Out of 9 crystals of space group P4/mmm, I want one whose Fermi velocity comes to 8.32 ×10⁵ m/s within 0.10 ×10⁵ m/s. The calculations use HISS in the unnamed plane-wave code, and I do them for one candidate at a time. All structures used here had already been relaxed with r2SCAN.

For each candidate I already have the mean atomic mass:

| candidate | mean atomic mass (u) |
|---|---|
| MgTaPt2 | 148.9 |
| NbIr | 142.6 |
| NiCu2Pt | 95.2 |
| Ti2TaBi | 121.4 |
| AlNiCu2 | 53.2 |
| InNiCu2 | 75.2 |
| Sc2PtIr | 119.3 |
| ZnNiCu2 | 62.8 |
| MgNbPt2 | 126.8 |

Earlier results for crystals of space group P4/mmm show that those with a higher mean atomic mass mostly have a lower Fermi velocity. This relation guides the choice among the candidates. The first candidate is Sc2PtIr, with a Fermi velocity of 9.06 ×10⁵ m/s. The value lies above the target, which points to a higher mean atomic mass. The next candidate is MgNbPt2, with 126.8 u, and it yields 8.37 ×10⁵ m/s. This is the crystal I was looking for, so the search ends here.